### Search among elemental crystals for a given product of resistivity and mean free path

Among 8 elemental crystals, we look for one with a product of resistivity and mean free path of 3.71 ×10⁻¹⁶ Ω m², to within 0.30 ×10⁻¹⁶ Ω m². Candidates are calculated one after another with RPBE in VASP. Previous calculations provide the volume per atom of all candidates. They are collected in the following table.

| candidate | structure | volume per atom (Å³) |
|---|---|---|
| Mo | bcc | 15.97 |
| Rh | fcc | 14.31 |
| Mg | hcp | 23.59 |
| Fe | bcc | 11.70 |
| Hf | hcp | 23.03 |
| Li | hcp | 21.10 |
| Al | fcc | 16.75 |
| Pt | fcc | 15.88 |

Earlier results for elemental crystals show that those with a larger volume per atom mostly have a larger product of resistivity and mean free path. This guides the choice of the next candidate.

First candidate: Al, with 5.09 ×10⁻¹⁶ Ω m².

The last result is too high, so the next candidate has a smaller volume per atom: Pt, with 15.88 Å³. It gives 3.66 ×10⁻¹⁶ Ω m².

The result is within the tolerance, so this is the crystal that was looked for.